We run UPET 0.3.1 with PET-MAD-S 1.6+D3(BJ) on Bi3Te2Se (P3m1) and change the biaxial strain in the (0001) plane until the density lands on 8.044 g/cm³, within 0.006 g/cm³. Here the calculations cover -2.4, -1.6, -0.8 and 0 % and no other settings.

Running first at -0.8 %, we get 8.081 g/cm³. Right now we are too high. Here the physics helps: stretching a crystal usually lowers its density. That points us to 0 %, which gives 8.045 g/cm³. This one lands close enough to 8.044 g/cm³, inside the tolerance, and the search ends.